# Searching crystals that contain niobium for a wanted elastic constant C44

Using SIESTA with PW91, I went through 8 crystals that contain niobium one at a time to find one with an elastic constant C44 of 25.44 GPa, within 6.00 GPa.

Here is the mean nearest-neighbour distance for each candidate, taken from earlier calculations.

```
candidate	mean nearest-neighbour distance (Å)
Sr2NbSnO6 (P4/mmm)	2.2088
NbH2 (fluorite)	1.9751
TaNbC2 (P4/mmm)	2.2372
NbC (rock salt)	2.2461
LiNbO3 (R3c)	1.9358
LiNbO3 (R-3)	1.9547
Nb3Si (Pm-3n)	2.6370
NbMoN2 (P-6m2)	2.1928
```

Among crystals that contain niobium, a larger mean nearest-neighbour distance has mostly gone with a higher elastic constant C44 in earlier results, so the search uses that as a guide. Starting with Sr2NbSnO6, the calculated elastic constant C44 is 56.51 GPa. The result is above the target, so the next candidate should have a smaller mean nearest-neighbour distance. NbH2 has 1.9751 Å and comes out at 81.41 GPa. Against the rule of thumb, NbH2 moved away from the target. Mean nearest-neighbour distance is a guide, not the whole story. With the result too high, LiNbO3 (R3c) is selected for its smaller mean nearest-neighbour distance (1.9358 Å). Its calculated value is 31.33 GPa. That matches the target of 25.44 GPa, and the search is done after three runs.